## Choosing the strain along [111] under uniaxial stress for a desired Fermi velocity in AlCo (CsCl type)

The aim of this search is to find the strain along [111] under uniaxial stress at which the Fermi velocity of AlCo (CsCl type) reaches 3.27 ×10⁵ m/s, within 0.01 ×10⁵ m/s. The question is answered with r2SCAN calculations in Quantum ESPRESSO. The crystal structures were not relaxed with the method used for the properties but, in a preceding step, with PBEsol. For this question, the available settings are 0, +1.5, +3 and +4.5 %. Runs at any setting in between cannot be made.

As a starting point, a run at 0 % yields 3.38 ×10⁵ m/s. The search began at one of the two extreme settings, and the value obtained there was too high. This leaves only the settings on a single side as options, and +1.5 % was run next. It gave 3.32 ×10⁵ m/s. A straight line through the last two results reaches the target at about +2.7 %. The nearest available setting is +3 %, which gives 3.27 ×10⁵ m/s. The value now agrees with the target of 3.27 ×10⁵ m/s within the tolerance, and the search is complete after three runs.

The following table gathers the runs described above and gives them in the order in which they were done.

| strain (%) | mean Fermi velocity (×10⁵ m/s) |
|---|---|
| 0 | 3.38 |
| 1.5 | 3.32 |
| 3 | 3.27 |